This record follows a search through 13 crystals that contain oxygen for a band gap of 0.473 eV, within 0.100 eV. Each candidate is calculated in turn with PBE+D4, using CP2K. The atomic positions and cell shapes were taken from a prior relaxation with PBE. The mean atomic mass of each candidate is already known and is listed below.

```
candidate,structure,mean atomic mass (u)
Cu7AuO4,C2/m,58.82
Al2GaInO6,Cm,33.45
Al6Cd4SO12,I-43m,36.33
AlInO3,R-3c,37.96
AlGaO3,C2/m,28.94
MgZnO2,P-4m2,30.42
AlGaO3,R-3,28.94
InCuO2,Pna2_1,52.59
Li2CO3,C2/m,12.31
AlGaIn2O6,R3,42.23
NaAuO2,C2/m,62.99
GaCuO2,Cmmm,41.32
KCu7O4,C2/m,45.66
```

Among crystals that contain oxygen, a higher mean atomic mass has mostly gone with a smaller band gap in earlier results. We use this to pick the next candidate. For the first candidate, Li2CO3, the band gap comes out as 4.507 eV. The result lies above the target, so the search moves to a higher mean atomic mass. InCuO2, at 52.59 u, gives 0.420 eV. The result for InCuO2 is 0.420 eV, which meets the target of 0.473 eV after two runs.